The search described below seeks the biaxial strain in the (0001) plane at which MgZnO2 (P-6m2) has a mean nearest-neighbour distance of 2.02 Å, within 0.01 Å, with every run done with PET-MAD-S 1.6 in UPET 0.3.1. Runs are available at -2, -1, 0, +1 and +2 % and at no other settings, which means the setting in question can only be one of these.

The search begins at 0 %, where the result is 2.00 Å. It is known that stretching a crystal usually moves its atoms apart. With the current value too low, this pointed the search toward +2 %, and the run there gave 2.04 Å.

A linear estimate from the last two results places the target near +1.0 %. The closest setting available is +1 %, where the value is 2.02 Å. This satisfies the tolerance, and the search is complete.